At which share of Zn replaced by Cd does the lattice parameter b of MgZnO2 (Pm) reach 3.39 Å, within 0.01 Å? Calculations with BLYP in VASP 6.6.1 answer this. Calculations can be done at 0, 33.3, 66.7 and 100 % and at no other setting.

At 33.3 %, the first run gives 3.34 Å. This is too low, and one run does not show which way to go, so a second run is made at 100 %. It gives 3.45 Å. The last two runs, joined by a straight line, point to about 64 %. At 66.7 %, the nearest setting available, the result is 3.39 Å. This agrees with 3.39 Å to within the tolerance, and the search is complete.